# Screening films that contain carbon for a crystal with a given minimum direct gap

The task is to pick, from 14 films that contain carbon, a crystal with a minimum direct gap of 4.003 eV within 0.200 eV. We calculate the minimum direct gap with r2SCAN in VASP 6.6.1, one candidate at a time. The table below lists the mean nearest-neighbour distance of each candidate, taken from earlier calculations.

| candidate | crystal structure | film | mean nearest-neighbour distance (Å) |
|---|---|---|---|
| CdSiTeC(11-20) | R3m | 7.8 Å | 2.07 |
| Al4CO4(010) | Cmc2_1 | 8.6 Å | 1.76 |
| Ge3C2(110) | Imm2 | 8.1 Å | 2.02 |
| LiC(100) | Immm | 7.3 Å | 1.71 |
| Ge5C(11-20) | P3m1 | 7.5 Å | 2.20 |
| HfSiC2(11-20) | P3m1 | 8.4 Å | 1.91 |
| KSeCN(010) | Pbcm | 6.7 Å | 1.73 |
| ZrSiC2(11-20) | R3m | 8.2 Å | 1.94 |
| Mg2C(110) | antifluorite | 11.5 Å | 2.29 |
| TiSiC2(11-20) | P3m1 | 9.7 Å | 1.88 |
| Si3C(11-20) | P3m1 | 6.7 Å | 1.97 |
| Li2CN2(100) | I4/mmm | 7.3 Å | 1.54 |
| SiC(100) | Pmma | 9.0 Å | 1.77 |
| K2PtC2(11-20) | P-3m1 | 10.2 Å | 2.03 |

Since earlier results for films that contain carbon show that a larger mean nearest-neighbour distance mostly goes with a smaller minimum direct gap, this trend serves as a guide in the search.

1. For K2PtC2(11-20), the first candidate, the result is 0.757 eV.
2. Since the result is too low, we move to Li2CN2(100), whose mean nearest-neighbour distance of 1.54 Å is smaller. Its result is 4.093 eV.

This is the crystal we wanted, and the search ended after two runs.